The task was to find which of 8 crystals that contain tellurium had an effective hole mass of 0.474 mₑ, within 0.010 mₑ. The effective hole mass was calculated with MS2 in VASP for one candidate at a time. The geometries came from an earlier relaxation with PBEsol. The table below gives the minimum direct gap for each candidate, taken from calculations made earlier.

| candidate | structure | minimum direct gap (eV) |
|---|---|---|
| Li2YTe2F | Cmmm | 1.25 |
| K2YTe2F | Cmmm | 1.72 |
| Rb2YTe2F | Cmmm | 1.57 |
| MgAg2SiTe4 | I-4 | 1.25 |
| Ba2LaAg5Te6 | C2/m | 1.17 |
| GePb4Te4Se | R3m | 0.50 |
| LiGaTeS | R3m | 1.91 |
| Ge6Te5S | P1 | 0.58 |

We used a trend seen in earlier results for crystals that contain tellurium: a larger minimum direct gap mostly went with a larger effective hole mass.

1. First, Rb2YTe2F was calculated, giving an effective hole mass of 0.545 mₑ.
2. Because the last result was too high, Li2YTe2F, with a smaller minimum direct gap of 1.25 eV, was calculated next and gave 0.472 mₑ.

This crystal met the requirement, and no further candidates were checked.